The target is a density of 6.524 g/cm³, within 0.200 g/cm³. The candidates are 9 crystals that contain hafnium. Each is calculated in turn with PBE in VASP.

The following table shows the mean atomic mass for each candidate. These values are known in advance.

| candidate | mean atomic mass (u) |
|---|---|
| Hf2SnTe2 (I4/mmm) | 146.2 |
| Hf3H4C2 (P-6) | 62.6 |
| Na6Hf (Fm-3m) | 45.2 |
| Hf4Cl3 (Im-3m) | 117.2 |
| NaYHf2F6 (Fm-3m) | 58.3 |
| Hf2Pd2Se2Br2O3 (P6/mmm) | 85.1 |
| NaHf (P4/mmm) | 100.7 |
| HfBeC2N (Pc) | 45.1 |
| Hf2S (P4/nmm) | 129.7 |

For crystals that contain hafnium, mean atomic masses and densities mostly rise together in earlier results. So a higher mean atomic mass points to a higher density. The choice follows this rule.

First candidate: Hf4Cl3, with a density of 9.995 g/cm³.

This is too high. So a crystal with a lower mean atomic mass comes next. That is Hf2Pd2Se2Br2O3, with a mean atomic mass of 85.1 u. It gives 4.440 g/cm³.

Draw a straight line through the last two points. It meets the target near a mean atomic mass of 97.1 u. NaHf is closest, at 100.7 u, and yields 6.596 g/cm³.

The result meets 6.524 g/cm³. So this crystal is the answer.